### Volume per atom of HfTi3NbN5 (Imm2) and the share of Ti replaced by Zr required for a given value

The task is to find the share of Ti replaced by Zr at which HfTi3NbN5 (Imm2) has a volume per atom of 10.25 Å³, to within 0.07 Å³. The answer is sought through r2SCAN calculations in VASP 6.6.1. Results can be obtained at 0, 33.3, 66.7 and 100 % and at no other setting.

The first calculation, at 33.3 %, yields 10.75 Å³. The value exceeds the target. As one run does not reveal the direction, 100 % is tried next, giving 11.69 Å³. The previous step led away from the target. Reversing direction, a run at 0 % yields 10.24 Å³. That result lies within the tolerance, and the search is complete.